We look for the share of Te replaced by Se that gives Cd3HgTe3S (R3m) a bulk modulus of 50.5 GPa, within 0.5 GPa. Each run is a PBEsol calculation in the unnamed code. Pick the setting from this list: 0, 33.3, 66.7 and 100 %. Other values cannot be run.

The first run is at 33.3 %. It gives 47.0 GPa. This falls short of the target. One point is not enough to choose a direction. At 0 % we get 43.6 GPa. From the last two runs, a straight line points to about 68 %. We use 66.7 %, the nearest available setting. The result is 50.3 GPa. We are close enough to 50.5 GPa now, so we stop. In total we made three runs.